A crystal with the target minimum direct gap among crystals that contain gallium

This section describes how I searched 9 crystals that contain gallium for a minimum direct gap of 3.30 eV (within 0.09 eV), computing the minimum direct gap for each candidate in turn with PBEsol in GPAW 26.7.0. The crystal structures had been relaxed with PBE before these calculations. For all candidates, the mean atomic mass is known beforehand. The values are listed below.

```
candidate	structure	mean atomic mass (u)
GaCuPCl	I2_12_12_1	49.92
ScAlGa2N4	Pm	33.43
LuGa2InO6	R3	52.52
GaIn2P3	I-4m2	65.38
AlGa2As2P	Imm2	57.87
NaGaP2S7	C2	34.46
AlGaIn2O6	R3	42.23
AlGaCu2O4	P-3m1	35.97
Al3GaO6	R-3	24.67
```

I picked the next candidate using a trend seen in earlier results for crystals that contain gallium, where those with a higher mean atomic mass mostly have a smaller minimum direct gap.

For the first candidate, Al3GaO6, the calculation gives 4.56 eV.

Because this is too high, I picked AlGaIn2O6 next, with a higher mean atomic mass (42.23 u). The calculation yields 2.06 eV.

The last two results, joined by a straight line, point to a mean atomic mass of about 33.52 u. Among those left, ScAlGa2N4 is closest, at 33.43 u. It yields 2.62 eV.

The closest value I obtained was 2.62 eV, for ScAlGa2N4. Taken together with the rule used to guide the search, the results so far place the mean atomic mass of the wanted crystal between 24.67 u and 33.43 u. Because none of the remaining untried candidates lies in that window, the search ends here without a match.